### Finding the pressure for a target minimum direct gap in Ge3Sn5O8 (Cm)

For Ge3Sn5O8 (Cm), the minimum direct gap depends on the pressure. This search finds the pressure that gives a minimum direct gap of 1.546 eV, within 0.006 eV. The calculations are done with LDA in Quantum ESPRESSO. The crystal structures were relaxed beforehand with rev-vdW-DF2. Calculations are restricted to the settings 0, 0.5, 1 and 1.5 GPa.

At 0 GPa, the first run gives 1.571 eV. The first run used the setting at one end of the range, and its value is too high. Only settings on one side of it remain. The next run uses 0.5 GPa. It gives 1.543 eV. This value lies within the tolerance. The search is complete after two runs. An interpolation between the runs puts the exact value of 1.546 eV at about 0.446 GPa.